For Co2NiRuSi8 (C2/m), the pressure is sought at which the lattice parameter c comes to 6.6050 Å, with a tolerance of 0.0060 Å. The runs are PBEsol calculations performed in CP2K. Runs can be performed at 0, 3, 6, 9 and 12 GPa and at no other settings.

A first calculation at 0 GPa gives 6.6519 Å.

The current value is too high. It is known that pressure usually shortens the lattice parameters. The search therefore moves to 3 GPa, which yields 6.6215 Å.

Linear estimation from the last two results places the target near 4.6 GPa. The closest setting available is 6 GPa, where the value is 6.5923 Å.

No available setting meets the tolerance. The neighbouring settings 3 GPa and 6 GPa bracket the target of 6.6050 Å, and of these 6 GPa comes closest, with 6.5923 Å. Interpolating linearly between them gives an estimate of about 4.7 GPa.